Finding a crystal with a given maximum zone-centre phonon frequency without LO shift among crystals of space group P-3m1

Using PBE in VASP 6.6.1, we look through 12 crystals of space group P-3m1 one by one for a maximum zone-centre phonon frequency without LO shift of 139.47 cm⁻¹, within 20.00 cm⁻¹. The table below lists the mean nearest-neighbour distance for each candidate, taken from earlier calculations.

| candidate | mean nearest-neighbour distance (Å) |
|---|---|
| Sr3MgNb2O9 | 2.1452 |
| Ba3Nb2ZnO9 | 2.1776 |
| Nb2Mn | 2.6772 |
| BaSrMg4As4 | 2.8283 |
| Nb2CN | 2.2167 |
| KTlCl2 | 3.2149 |
| Sn2PbSe3 | 3.0449 |
| Rb2GeF6 | 2.1029 |
| AlGa2N3 | 2.0912 |
| KAu3O2 | 2.3293 |
| Ru2W | 2.6173 |
| Lu2SO2 | 2.3513 |

In earlier work on crystals of space group P-3m1, the maximum zone-centre phonon frequency without LO shift has generally been lower where the mean nearest-neighbour distance is larger, so we pick candidates with that in mind.

1. The search begins with Lu2SO2, giving 479.56 cm⁻¹.
2. Since the value is too high, a crystal with a larger mean nearest-neighbour distance comes next. That is BaSrMg4As4, at 2.8283 Å, and it yields 287.21 cm⁻¹.
3. The last two results, taken on a straight line, reach the target at a mean nearest-neighbour distance of approximately 3.1947 Å. The candidate closest to this value is KTlCl2 (3.2149 Å), for which the result is 148.11 cm⁻¹.

That matches the target of 139.47 cm⁻¹, and the search stops after three runs.